Search over pressure for the c-axis lattice thermal conductivity at 300 K of MgMoN2 (P6_3/mmc)

Sought: the pressure that gives MgMoN2 (P6_3/mmc) a c-axis lattice thermal conductivity at 300 K of 36.7 W/(m K) ± 0.9 W/(m K). Method: PET-OMat-S. Program: UPET. Calculations are available only at 0, 4, 8, 12 and 16 GPa.

Starting at 0 GPa, the value obtained is 25.1 W/(m K).

Run 1 was placed at a boundary setting and returned a value below the target. All remaining candidates lie on one side of it. The next run, at 8 GPa, returned 32.8 W/(m K).

A straight line through the last two runs reaches the target at about 12.1 GPa. The nearest available setting is 12 GPa, which gives 37.3 W/(m K).

The deviation from the target 36.7 W/(m K) is within the tolerance, so the search stops here.